Which of 13 crystals that contain cadmium has a volume per atom of 8.92 Å³, within 0.60 Å³? We calculate the volume per atom for one candidate at a time, with PBE in VASP. Each candidate's mean atomic mass is known in advance. It is listed below.

| candidate | structure | mean atomic mass (u) |
|---|---|---|
| Cd3I | Cu3Au type | 116 |
| CdS3 | P6/mmm | 52 |
| Be3CdTe4 | P-4m2 | 81 |
| Cd4Se3S | I-42m | 90 |
| Zn2CdS3 | P3m1 | 57 |
| CdP2C | P-4m2 | 47 |
| MgCdS4 | I4/mmm | 44 |
| CdHg2Se3 | P3m1 | 125 |
| Mg2CdSe3 | P-3m1 | 66 |
| Be2CdO3 | P6/mmm | 30 |
| CdSe4 | P2_1/c | 86 |
| BeCdS4 | P4/m | 42 |
| ScCd2 | rutile | 90 |

We choose the next candidate with a rule from earlier results. For crystals that contain cadmium, the volume per atom is mostly larger when the mean atomic mass is higher.

1. The search begins with CdSe4, which gives 30.37 Å³.
2. Too high. We need a lower mean atomic mass, so we take Be2CdO3 (30 u). It gives 8.79 Å³.

So this is the crystal we were looking for.